For AlIn7AsP7 (Pm) I look for the biaxial strain in the (001) plane at which the mean nearest-neighbour distance comes to 2.516 Å, within 0.001 Å, using PBEsol calculations in VASP 6.6.1. Keep in mind that the only settings I am able to compute are 0, +0.5, +1 and +1.5 %.

My first calculation is at 0 %. It gives 2.502 Å. The value so far is too low. Since stretching a crystal usually moves its atoms apart, I move to +1 %, which gives 2.512 Å. A straight line through the last two runs reaches the target at about +1.40 %. The nearest setting available is +1.5 %, which gives 2.516 Å. This is close enough to the target of 2.516 Å, and the search ends after three runs.